Finding a crystal with a set minimum direct gap among crystals that contain selenium

Which of 9 crystals that contain selenium has a minimum direct gap of 1.2 eV, to within 0.1 eV? We calculate the minimum direct gap with optB88-vdW in CP2K 2026.2, one candidate at a time. The volume per atom of each candidate is known from earlier calculations and is listed below.

| candidate | structure | volume per atom (Å³) |
|---|---|---|
| ScZn2Se3F | P-6m2 | 18.138 |
| Zr3HfSe8 | P-3m1 | 25.813 |
| LiTaSe2 | P6_3/mmc | 18.352 |
| PbSe | rock salt | 31.000 |
| Cd6SeS5 | P3m1 | 26.731 |
| ZnPbSe2 | P3m1 | 31.227 |
| BiSbTe2Se | R3m | 33.653 |
| Al2Cu2SeS3 | C2 | 19.638 |
| Pb4TeSe2S | Pm | 32.050 |

For crystals that contain selenium, earlier results suggest that volume per atom and minimum direct gap mostly move in opposite directions. A candidate with a larger volume per atom is therefore likely to have a smaller minimum direct gap, and we choose accordingly. Our first candidate, Cd6SeS5, has a minimum direct gap of 0.6 eV. We fall short of the target, so the next candidate is ScZn2Se3F, with a smaller volume per atom of 18.138 Å³. Its result is 1.2 eV. That is close enough to the target of 1.2 eV, so this crystal is our answer.